Which of 11 films that contain silver has a surface energy of 2.002 J/m², within 0.060 J/m²? To answer this, I calculated the surface energy of one candidate after another with r2SCAN+D3(BJ) in the unnamed code.

The mean nearest-neighbour distance of each candidate is known from earlier calculations and is listed below.

| candidate | crystal structure | film | mean nearest-neighbour distance (Å) |
|---|---|---|---|
| Zr4AgAu(110) | P4/mmm | 9.2 Å | 2.915 |
| Ag2GeTeS2(010) | Imm2 | 5.9 Å | 2.350 |
| BaAgBi(11-20) | P6_3/mmc | 9.8 Å | 3.013 |
| Ag2SnSeS2(100) | Cmc2_1 | 18.3 Å | 2.440 |
| Ag2SeO4(001) | Fddd | 15.7 Å | 1.859 |
| LiAg(110) | CsCl type | 4.4 Å | 2.760 |
| ThAg2(10-11) | P6/mmm | 10.3 Å | 2.908 |
| SrAgBiSe3(010) | P2_1/m | 6.3 Å | 2.722 |
| Ti4Al5Ag(110) | P4/mmm | 6.0 Å | 2.762 |
| Ag2CO3(001) | P2_1/m | 14.8 Å | 1.578 |
| Ag2HgGeSe4(100) | I-42m | 14.7 Å | 2.450 |

For films that contain silver, earlier calculations show that the surface energy mostly rises with the mean nearest-neighbour distance: a larger mean nearest-neighbour distance usually comes with a higher surface energy. This guided my choice.

1. The first candidate is Zr4AgAu(110), whose surface energy comes out as 2.137 J/m².
2. Because this is too high, I picked Ti4Al5Ag(110) next, with a smaller mean nearest-neighbour distance (2.762 Å). The calculation yields 2.033 J/m².

This crystal is therefore the one I was looking for.